**Biaxial strain in the (100) plane and the mean nearest-neighbour distance of NaPdPSe4 (I4/mcm)**

For NaPdPSe4 (I4/mcm), the biaxial strain in the (100) plane is varied until the mean nearest-neighbour distance reaches 2.3812 Å, within 0.0007 Å. Each value comes from PET-OMAD-S in UPET. Runs are only possible at the settings -1.5, -1, -0.5 and 0 %.

The search begins at -1.5 %, with a result of 2.3792 Å. The value so far is too low. Since stretching a crystal usually moves its atoms apart, the next setting is -0.5 %, which gives 2.3866 Å. A straight line through the last two runs reaches the target at about -1.23 %. The nearest available setting is -1 %, which gives 2.3829 Å. The search ends without a match. The target of 2.3812 Å falls between the results of the neighbouring settings -1.5 % and -1 %, and both miss it by more than the tolerance. -1 % comes closest, at 2.3829 Å. Linear interpolation puts the target near -1.23 %.